Search over thickness of a film with (10-10) faces for the target band gap of AlN (wurtzite)

The task is to determine the thickness of a film with (10-10) faces that brings the band gap of AlN (wurtzite) to 2.735 eV within 0.010 eV. All runs use PBEsol in GPAW. Before these calculations, all structures had been relaxed with PBE. Only the settings 8.1, 10.8, 13.5 and 16.3 Å can be run.

A first calculation at 10.8 Å returns 2.638 eV.

Too low. To establish the direction, the next run is at 16.3 Å, which gives 2.740 eV.

This is within tolerance of the target, and the search ends.